Electron affinity across films with (110) faces that contain oxygen: a targeted search

Aim: to find which of 13 films with (110) faces that contain oxygen has an electron affinity of 4.66 eV, within 0.10 eV. The electron affinity is calculated with PBEsol in GPAW 26.7.0, one candidate at a time. The crystal structures had been relaxed beforehand with PBE. Earlier calculations give the following values of band gap for the candidates.

| candidate | crystal structure | film | band gap (eV) |
|---|---|---|---|
| TiO2(110) | rutile | 13.1 Å | 2.1 |
| Y2Si2O7(110) | C2/m | 16.3 Å | 4.2 |
| HfSiO4(110) | I4_1/amd | 11.7 Å | 4.4 |
| In2Si2O7(110) | C2/m | 15.7 Å | 2.1 |
| Hf2Sn3O10(110) | – | 7 Å, Hf at the surface | 1.7 |
| SiO2(110) | C222_1 | 13.2 Å | 1.6 |
| SnO2(110) | – | 7 Å, Sn at the surface | 1.5 |
| MgO(110) | rock salt | 10.5 Å | 2.0 |
| HfSnO4(110) | C2/m | 11.3 Å | 2.3 |
| NbNO(110) | I4_1md | 5.6 Å | 1.8 |
| CdO(110) | zinc blende | 10.9 Å | 0.5 |
| GeO2(110) | rutile | 15.9 Å | 1.0 |
| CaV2O6(110) | C2/m | 6.9 Å | 2.7 |

For films with (110) faces that contain oxygen, previous results show that the electron affinity is mostly smaller where the band gap is larger. The next candidate is chosen with this in mind. First to be calculated is TiO2(110), with 5.34 eV. Above target. Next: CaV2O6(110), larger band gap (2.7 eV). Result: 4.67 eV. This is the crystal that was sought, and the search ends.